Here is the question. Which of these 10 films with (001) faces has a band gap of 3.933 eV, within 0.200 eV? We calculate the band gap one candidate at a time, with PBE+D3(BJ) in VASP. From earlier calculations, we already know the mean nearest-neighbour distance of each candidate. Here they are.

```
candidate     crystal structure                     film  mean nearest-neighbour distance (Å)
Cs2KI3(001)                   –  10 Å, Cs at the surface                                3.497
LaTe(001)             rock salt                    6.4 Å                                3.216
SrPb2S3(001)                  –   9 Å, Pb at the surface                                2.907
KNa2I3(001)                   –  10 Å, Na at the surface                                3.295
GeO2(001)                rutile                    8.7 Å                                1.849
Rb2KI3(001)                   –  10 Å, Rb at the surface                                3.496
Cu(001)                     fcc                    3.6 Å                                2.504
KI(001)                       –   10 Å, K at the surface                                3.486
MgO(001)              rock salt                   10.5 Å                                2.099
SrS(001)                      –   9 Å, Sr at the surface                                2.955
```

Here is a rule of thumb for films with (001) faces. When the mean nearest-neighbour distance is larger, the band gap is mostly larger, too. Earlier results support this, and we use it to choose.

We start with KNa2I3(001). The result is 3.482 eV.

The value is below the target. Next comes a crystal with a larger mean nearest-neighbour distance: Rb2KI3(001), at 3.496 Å. Its result is 3.991 eV.

That result falls inside the tolerance. The search ends here with this crystal, after two runs.